We have 10 crystals that contain sulfur and want one whose Debye temperature is 298.25 K, give or take 5.00 K. The Debye temperature is calculated with CP2K at the PBE level, one crystal at a time.

The table below lists the volume per atom of each candidate, taken from earlier calculations.

| candidate | structure | volume per atom (Å³) |
|---|---|---|
| Cd4TeSeS2 | P3m1 | 29.871 |
| CdHgSeS | P3m1 | 28.641 |
| Li2NbAgS4 | P-42m | 28.123 |
| LiYS2 | R-3m | 20.480 |
| Zn2SeS | P3m1 | 22.013 |
| Pb2SeS | P4/mmm | 29.068 |
| SnPb3Se2S2 | Pmmm | 28.157 |
| LaSc2S4I | P4/mmm | 30.966 |
| Zn3Se2S | I-4m2 | 22.591 |
| Li3NbTeS3 | R3m | 30.229 |

For crystals that contain sulfur, earlier results suggest that the Debye temperature is mostly lower where the volume per atom is larger. This is our guide in choosing the next candidate. First, CdHgSeS: the calculation gives 168.46 K. Since the value is too low, we look for a smaller volume per atom. LiYS2 has 20.480 Å³, and its result is 366.81 K. A straight line through the last two results puts the target at a volume per atom of about 23.301 Å³. Of the crystals left, Zn3Se2S comes nearest, with 22.591 Å³, and it gives 289.75 K. Fitting a straight line to the last two results, we expect the target near a volume per atom of 22.358 Å³. We try Zn2SeS, the nearest remaining candidate at 22.013 Å³, and get 299.15 K. This is within the tolerance, so this crystal is the one we were looking for.